At what biaxial strain in the (11-20) plane does the mean nearest-neighbour distance of PtSb (NiAs type) reach 2.8213 Å, to within 0.0020 Å? We answer this with calculations using PBE in CP2K. The setting cannot be varied freely here, because results can be obtained at -2, -1, 0, +1 and +2 % and at no other values.

Our first run is made at 0 %, and it gives 2.7991 Å. At this stage the value is too low. It is known that stretching a crystal usually moves its atoms apart, and so the setting +2 % should bring the value closer to the target. The run gives 2.8256 Å. With the target bracketed by the runs at 0 % and +2 %, we take +1 % as the next setting and find 2.8135 Å. The target of 2.8213 Å falls between the results for +1 % and +2 %, two neighbouring settings, and neither of these results lies within the tolerance. The nearer is +2 %, at 2.8256 Å. If the result changed linearly between the two settings, the target would be reached at about +1.6 %.